**The search for a given band gap among crystals of three elements**

The aim is to identify which of 13 crystals of three elements has a band gap of 3.31 eV, to within 0.10 eV. The band gap is calculated with PBEsol+D3(BJ) in GPAW 26.7.0, one candidate at a time. Structural relaxation had been carried out beforehand with r2SCAN, and the resulting structures were used without further change.

The mean atomic mass of each candidate is already known and is listed in the following table.

| candidate | structure | mean atomic mass (u) |
|---|---|---|
| Li2AuGe | F-43m | 70.87 |
| Si3GeO8 | P-4m2 | 23.74 |
| Ga2SbAs | Pmn2_1 | 84.03 |
| Zn5SnTe6 | P3m1 | 100.93 |
| K5LiS3 | P-62m | 33.18 |
| RbZn4As3 | P4/mmm | 71.47 |
| MgZnO2 | Pm | 30.42 |
| Si2SnO6 | C222 | 30.10 |
| CuSn2O3 | Cmm2 | 58.16 |
| In6As5P | P3m1 | 91.21 |
| Cd4SeS3 | C2/m | 78.10 |
| Zn5HgTe6 | Pm | 107.76 |
| Sn2SeS3 | C2 | 68.76 |

The choice of candidates draws on earlier results for crystals of three elements, which indicate that a higher mean atomic mass mostly goes together with a smaller band gap.

The search begins with Zn5HgTe6, for which the calculation gives 0.66 eV.

Since the result falls short of the target, the next candidate is chosen with a lower mean atomic mass. This is Sn2SeS3, with a mean atomic mass of 68.76 u, and its calculation yields 1.65 eV.

To raise the result, a candidate with a lower mean atomic mass is selected, namely K5LiS3 (33.18 u). It yields 1.62 eV.

Against the expected tendency, K5LiS3 takes the value further from the target. Evidently, the mean atomic mass does not determine the outcome on its own. Since the result falls short of the target, the next candidate is chosen with a lower mean atomic mass. This is Si2SnO6, with a mean atomic mass of 30.10 u, and its calculation yields 3.34 eV.

With this result, the crystal sought has been found, the target of 3.31 eV having been met after four runs.